Step by step: reaching a chosen volume per atom in MgZnAl4O8 (F-43m) by changing the pressure

At which pressure does the volume per atom of MgZnAl4O8 (F-43m) reach 8.97 Å³, within 0.03 Å³? We answer this with calculations using rigid-ion Morse in LAMMPS. Runs are available at 0, 5, 10 and 20 GPa and at no other settings.

Our starting point is 0 GPa, which gives 9.36 Å³. A value that is too high can be corrected with some basic physics: pressure lowers the volume per atom. So we move to 5 GPa. This gives 9.15 Å³.

A straight line through the last two runs reaches the target at about 9.3 GPa. The nearest available setting is 10 GPa, which gives 8.98 Å³. This is within the tolerance of the target, so the search ends here after three runs.